We have 10 crystals that contain tellurium. We want one with a minimum direct gap of 1.3 eV, give or take 0.1 eV. Each candidate is calculated separately with SCAN in VASP. Before these calculations, the structures were relaxed. The method used for that step was r2SCAN. Each candidate has a known mean atomic mass. The following table lists them.

```
candidate   structure  mean atomic mass (u)
Zn3Te2Se         P3m1                    88
Zn7Te5SeS          Cm                    86
MgZn2PbTe4      P-4m2                   109
In2TeO           Ima2                    93
Cd5TeSe2S2      I-4m2                    91
InTe           I4/mcm                   121
Cd4HgTe5         Imm2                   129
Cd2TeSe           R3m                   108
Zn5HgTe6           Cm                   108
WTeO6            Cmmm                    51
```

For crystals that contain tellurium, a higher mean atomic mass mostly goes with a smaller minimum direct gap. Earlier results show this. It helps us pick the next candidate.

1. Our first choice is InTe. For it we obtain 0.3 eV.
2. The target is higher than this. We move to a crystal with a lower mean atomic mass. That is Zn7Te5SeS, at 86 u. The result is 1.3 eV.

Here we have found the crystal we were looking for. No more candidates need checking.